The aim is to find the biaxial strain in the (001) plane at which the band gap of Na2GeO3 (Cmc2_1) reaches 4.829 eV, within 0.005 eV. Calculations with HSE06@PBE in GPAW 26.7.0 are used to answer this. All crystals were first relaxed with PBEsol, and the calculations were then performed on the relaxed structures. Only the settings 0, +0.75, +1.5 and +2.25 % were available for the runs.

We start at +1.5 %, where the calculation yields 4.766 eV. The first value lies below the target, but with only one point the direction is unclear. A second run at +2.25 % gives 4.731 eV.

According to a straight line through the previous two runs, the target lies at about +0.15 %. At 0 %, the setting closest to this, the calculation gives 4.829 eV. This is within the tolerance of the target, so the search ends here.